Using GPAW with HSE06@PBE, we calculate the minimum direct gap of 13 crystals that contain caesium one at a time until one comes within 0.20 eV of 1.05 eV. The geometries were taken from an earlier relaxation carried out with r2SCAN.

Below we list the mean atomic mass, which is already available for all candidates.

```
candidate,structure,mean atomic mass (u)
Cs3AuS,P6_3/mmc,125.55
Cs2PbF6,Fm-3m,65.22
CsInMo2O8,P-3m1,47.30
Cs2Se3,Cmc2_1,100.55
Cs2SnCl6,Fm-3m,66.36
CsAuBr3,I4/mmm,113.92
Cs2YAgBr6,Fm-3m,94.20
CsLuS2,R-3m,93.00
CsAuCl3,I4/mmm,87.25
Cs2LiYCl6,Fm-3m,57.44
CsAuI3,I4/mmm,142.12
Cs2RbBiH6,Fm-3m,56.63
Cs3Sb,P6_3/mmc,130.12
```

The choice is guided by earlier results for crystals that contain caesium: those whose mean atomic mass is higher mostly have a minimum direct gap that is smaller.

1. The search opens with Cs3Sb, and its minimum direct gap is 0.80 eV.
2. The value falls short, so we move to CsAuBr3, with a lower mean atomic mass of 113.92 u, and obtain 1.08 eV.

That makes it the crystal the search was after, and it ends after two runs.